Na (bcc): the pressure is sought at which the bulk modulus equals 28 GPa within 1 GPa. Runs use PBEsol in VASP. Runs are available only at 0, 2, 4, 6 and 8 GPa.

The search begins at 0 GPa, with a result of 9 GPa. The first run used the setting at one end of the range, and its value came out too low. That leaves only the settings on one side, so 4 GPa is tried next. It gives 22 GPa. From a straight line through the two latest results, the target is expected near 5.8 GPa. At 6 GPa, the nearest setting available, the result is 28 GPa. This is within tolerance. The search ends.

Runs, in order of execution:

```
pressure (GPa)  bulk modulus (GPa)
0                                9
4                               22
6                               28
```